**Looking for the right Young's modulus among crystals of space group Cc**

We are looking for a crystal with a Young's modulus of 57.8 GPa, within 1.0 GPa, among 12 crystals of space group Cc. The Young's modulus of each candidate is calculated with GFN1-xTB in tblite, one by one.

Previous calculations provide a starting point: the volume per atom of each candidate, shown here.

```
candidate  volume per atom (Å³)
Al3As2P                  21.492
Si2Ge3Sn                 24.409
AlGaInP3                 23.064
Al2AsP                   21.444
In4AsP3                  26.939
AlGaInAs3                23.512
Ga2InAsP2                23.642
Al3AsP2                  21.422
Si2PbN4                  12.370
Cu3I2Br                  27.993
In3AsP2                  27.020
Al2GaAs3                 22.419
```

Among crystals of space group Cc, a larger volume per atom has mostly gone together with a lower Young's modulus in earlier results. That helps decide which candidate to try. Our first calculation, for Al3AsP2, gives 90.7 GPa. That is too high, so the next pick has a larger volume per atom: In4AsP3, at 26.939 Å³. It gives 60.8 GPa. On a straight line through the last two results, the target falls at a volume per atom of about 27.493 Å³. So we try In3AsP2, the closest one left at 27.020 Å³, and get 56.9 GPa. That matches the target of 57.8 GPa, so this crystal is the one the search was after.